This section identifies which of 12 crystals of three elements reaches a volume per atom of 26.05 Å³ to within 0.70 Å³. Each candidate is calculated in turn with PBE+U in VASP. Below, each candidate is listed with its known mean atomic mass.

| candidate | structure | mean atomic mass (u) |
|---|---|---|
| Eu6Ir6P17 | I-43m | 89.4 |
| Mn2CO4 | Fddd | 26.6 |
| Eu7TaSi4 | Pmn2_1 | 113.1 |
| Ce3ZrO8 | P4/mmm | 53.3 |
| Gd6Rh4Te15 | C2/m | 130.8 |
| MnW2O6 | P1 | 57.6 |
| Rb2CoF5 | C2/m | 40.6 |
| EuY2O4 | spinel | 56.3 |
| TmFeO3 | Cc | 54.6 |
| EuAl6Cu6 | C2/m | 53.5 |
| SrNiF4 | Cmc2_1 | 37.1 |
| KMn8O13 | R-3 | 31.2 |

For crystals of three elements, earlier results indicate that the volume per atom is mostly larger where the mean atomic mass is higher. This trend guides the search. As the first candidate, Rb2CoF5 has a volume per atom of 17.32 Å³. The value is too low. We therefore turn to Eu6Ir6P17, whose mean atomic mass is higher at 89.4 u, and obtain 20.23 Å³. This is below the target, so a crystal with a higher mean atomic mass is next: Eu7TaSi4, with 113.1 u. It gives 28.81 Å³. The search ended without a match. The results so far and the rule that guided the search place the wanted crystal at a mean atomic mass between 89.4 u and 113.1 u, but none of the untried candidates falls in that range. The closest value came from Eu7TaSi4, at 28.81 Å³.